We sought the strain along [1-100] under uniaxial stress at which the volume per atom of VB2 (P6/mmm) reaches 7.909 Å³, within 0.008 Å³, using PET-OMat-S calculations in UPET 0.3.1. Within this study, runs can be made at -1.6, -0.8, 0, +0.8 and +1.6 % and at no other setting.

We started at 0 %, which gives 7.867 Å³. At this stage the result was too low. It is known that stretching a crystal usually gives it more volume, so +1.6 % was chosen next, giving 7.947 Å³. The linear estimate from the last two runs is about +0.84 %. Choosing the nearest setting, +0.8 %, gives 7.907 Å³. Since this result is within the tolerance, no further runs were needed. In total, the search took three runs.